Finding the biaxial strain in the (0001) plane that gives LuTlPI (R3m) a desired band gap

The question addressed here is at which biaxial strain in the (0001) plane the band gap of LuTlPI (R3m) reaches 1.623 eV, within 0.010 eV, and it is answered by PBE+D3(BJ) calculations in SIESTA. Calculations are available only at -3.6, -2.4, -1.2 and 0 %, so the answer can be given only in terms of these settings.

At 0 %, the initial run produces 1.593 eV.

The opening run used a setting at the limit of the range, and its value turned out to be too low. This left only one side of the range open, so the search moved on to −1.2 %, where the value was 1.665 eV.

At this point the search stops without success. The results for −1.2 % and 0 % enclose the target of 1.623 eV, yet these neighbouring settings both miss the tolerance. Of the two, 0 % comes closest with 1.593 eV, and a linear estimate between them puts the target at approximately −0.5 %.